## Finding the strain along [100] under uniaxial stress at which ZrSnPb2O6 (Pmm2) reaches a given uniaxial stress

Here it is shown how the strain along [100] under uniaxial stress can be found at which the uniaxial stress of ZrSnPb2O6 (Pmm2) equals 2.40 GPa to within 0.30 GPa. Each run is a calculation with PBE in CP2K 2026.2. For this question, the settings at which runs can be carried out are -1.5, -0.75, +0.75 and +1.5 %, and no others.

The first run is made at +0.75 %, and a value of 1.31 GPa is obtained.

A value that is too low has been obtained. As more stretching needs more tensile stress, the next run is made at +1.5 %. This run yields 2.55 GPa.

This is within the tolerance, so the search is complete.

When the results of the runs are interpolated, a setting of about +1.409 % is found for exactly 2.40 GPa.